**Effect of pressure on the minimum direct gap of SrTi2PbO6 (P4/mmm)**

The search determines the pressure at which the minimum direct gap of SrTi2PbO6 (P4/mmm) reaches 1.482 eV to within 0.007 eV, using PBE calculations in FLEUR. Before these calculations, the structures were relaxed with r2SCAN. The computed data cover only the settings 0, 5, 10 and 20 GPa.

At 0 GPa the result is 1.632 eV.

The next run uses 5 GPa and gives 1.597 eV. It lies on the only remaining side, because the first run, at an extreme setting, was too high.

A linear estimate places the target at about 21.4 GPa. The run at the nearest setting, 20 GPa, yields 1.483 eV.

This is within the tolerance of the target, and the search ends.

The following table lists all runs in chronological order.

| pressure (GPa) | minimum direct gap (eV) |
|---|---|
| 0 | 1.632 |
| 5 | 1.597 |
| 20 | 1.483 |